## A search over the strain along [010] under uniaxial stress for a wanted volume per atom of YSc2In3N6 (C2/m)

For YSc2In3N6 (C2/m), the strain along [010] under uniaxial stress is to be found at which the volume per atom comes to 12.436 Å³ ± 0.009 Å³. Each setting is calculated with PBEsol in Quantum ESPRESSO 7.5. We can perform runs at -0.8, 0, +0.8 and +1.6 %, but at no other settings.

The first run, at +1.6 %, gives 12.509 Å³. Because stretching a crystal usually gives it more volume, a result that is too high tells us which side to search next. The protocol takes 0 % and obtains 12.414 Å³. Since the results at 0 % and +1.6 % bracket the target, +0.8 % is chosen in between and yields 12.461 Å³. No available setting meets the target. The neighbouring settings 0 % and +0.8 % give results on either side of 12.436 Å³, yet both fall outside the tolerance. Of the two, 0 % comes closest at 12.414 Å³, and linear interpolation places the target at about +0.37 %.

All runs of this procedure are summarised in the following table, in chronological order.

```
strain (%),volume per atom (Å³)
1.6,12.509
0,12.414
0.8,12.461
```